This entry records a search for the shear strain between [100] and [001] at which TaWN2 (Imm2) attains a Fermi velocity of 5.402 ×10⁵ m/s to within 0.005 ×10⁵ m/s, using LAK in VASP 6.6.1. Before these calculations, each structure was relaxed with PBE. For this question the available runs cover 0, +2.25, +4.5 and +6.75 % only.

A first calculation at 0 % returns 5.416 ×10⁵ m/s.

Too high at the extreme setting, so the next run moves inward. At +2.25 % the result is 5.404 ×10⁵ m/s. With this the result falls inside the tolerance, so no further runs are needed.